Goal: the pressure that brings the minimum direct gap of Mo2Te3Se (P3m1) to 2.07 eV, within 0.01 eV. Each run is a calculation with PBE0@PBE in GPAW. Before these calculations, all structures were relaxed with rev-vdW-DF2. For reference, the settings that can be run are 0, 1, 2 and 4 GPa. Values in between cannot be computed directly.

The first run, at 0 GPa, gives 2.03 eV. Only one direction is open now. The first run used the setting at the edge of the range and fell short, so the next run uses 1 GPa. Its result is 2.07 eV. The target of 2.07 eV is now met within the tolerance, so the search ends after two runs.